The question was at which thickness of a film with (110) faces the ionisation energy of InN (zinc blende) would be 5.60 eV, with a tolerance of 0.01 eV. It was answered by runs with LDA in VASP. Structural relaxation had been carried out earlier with a different method, PBEsol. At no setting other than 3.5, 7.1, 10.6 and 14.1 Å was a run possible.

At 3.5 Å, the starting point, the result was 5.79 eV.

The value from the first run was too high, and that run had already used a setting at the limit of the range. This left settings on one side only. The run with 7.1 Å gave 5.61 eV.

This was within the tolerance, and the search ended.